**Selecting a crystal by Fermi velocity among crystals of the Cu3Au type**

Of 8 crystals of the Cu3Au type, one with a Fermi velocity of 9.281 ×10⁵ m/s, within 0.060 ×10⁵ m/s, is sought. Each candidate is calculated in turn with WC in SIESTA. Structures: relaxed with PBEsol before these calculations. Candidates and their known mean atomic mass:

| candidate | mean atomic mass (u) |
|---|---|
| CuAu3 | 164 |
| Ni3Si | 51 |
| Fe3Pt | 91 |
| GaNi3 | 61 |
| Ni3Pt | 93 |
| Mn3Ge | 59 |
| TaCo3 | 89 |
| AlNi3 | 51 |

Trend for crystals of the Cu3Au type from earlier results: higher mean atomic mass, mostly higher Fermi velocity. The candidates are chosen accordingly. Run 1, Mn3Ge: 1.877 ×10⁵ m/s. The result falls short of the target. Next: CuAu3, whose mean atomic mass is higher (164 u). Result: 9.290 ×10⁵ m/s. This meets the target of 9.281 ×10⁵ m/s, so the search ends with this crystal.